**Crystals of three elements with a prescribed volume per atom**

Task: find, among 11 crystals of three elements, a crystal whose volume per atom is 21.92 Å³ (tolerance 0.50 Å³). Method: rSCAN, program: GPAW 26.7.0, one candidate per run.

For each candidate, the mean atomic mass is already available:

```
candidate	structure	mean atomic mass (u)
AgNO3	R3m	34
TaNbW2	Heusler	160
Zn4Se3S	P-43m	66
Sc6Al2O	Fm-3m	38
CdZnS2	P3m1	60
AlB2N3	I-4m2	15
AlGaSe2	I4/mcm	64
Zn2SeS	P3m1	60
Li2AlPt	F-43m	59
Ga5InAs6	P3m1	76
SrIrAs	P6_3/mmc	118
```

The choice is guided by earlier results for crystals of three elements: in these, a higher mean atomic mass mostly comes with a larger volume per atom.

First candidate: Ga5InAs6, with 23.78 Å³.

To lower the result, CdZnS2 is taken next, with a lower mean atomic mass of 60 u. It gives 22.24 Å³.

The tolerance is met, and the search ends with this crystal.